Calculations with r2SCAN in VASP serve to locate the pressure at which Sc2PCl (Fmmm) reaches a lattice parameter a of 6.9670 Å, within 0.0100 Å. Only the settings 0, 3, 6 and 9 GPa were available for the runs.

The first run, at 0 GPa, gives 6.9883 Å. So far the result is too high, and because pressure usually shortens the lattice parameters, the search moves to 6 GPa. There the calculation gives 6.8895 Å. The runs at 0 GPa and 6 GPa lie on either side of the target, so 3 GPa is chosen next. The result is 6.9402 Å. Between 0 GPa and 3 GPa, two neighbouring settings, the result passes through 6.9670 Å, but neither one lies within the tolerance. The nearest result is 6.9883 Å for 0 GPa. A straight line between them would reach the target at roughly 1.3 GPa.